**Which of the crystals of two elements has the wanted maximum zone-centre phonon frequency without LO shift**

We search 12 crystals of two elements for one with a maximum zone-centre phonon frequency without LO shift of 834 cm⁻¹, within 30 cm⁻¹. Each candidate is calculated separately with PET-OMat-S+D3(BJ) in UPET. Earlier calculations give the volume per atom of each candidate. They are listed below.

| candidate | volume per atom (Å³) |
|---|---|
| InP (wurtzite) | 25.56 |
| CdS (zinc blende) | 25.19 |
| MoS2 (P6_3/mmc) | 17.48 |
| MgTe2 (Pa-3) | 28.36 |
| Ga2O3 (C2/m) | 10.80 |
| InSb (wurtzite) | 35.13 |
| HgTe (P3_221) | 30.44 |
| InAs (wurtzite) | 28.61 |
| SiO2 (rutile) | 7.90 |
| InN (wurtzite) | 15.75 |
| CdTe (zinc blende) | 34.73 |
| SiC (wurtzite) | 10.28 |

Among crystals of two elements, volume per atom and maximum zone-centre phonon frequency without LO shift mostly move in opposite directions: a larger volume per atom tends to mean a lower maximum zone-centre phonon frequency without LO shift. This guides our choice.

The search begins with InN. The result is 555 cm⁻¹. The value is below the target. We move to a smaller volume per atom and try SiO2 (7.90 Å³), which gives 922 cm⁻¹. Fitting a straight line to the last two results points to about 9.78 Å³ in volume per atom. Among those left, SiC is nearest with 10.28 Å³. Its result is 834 cm⁻¹. This crystal is the one we were looking for.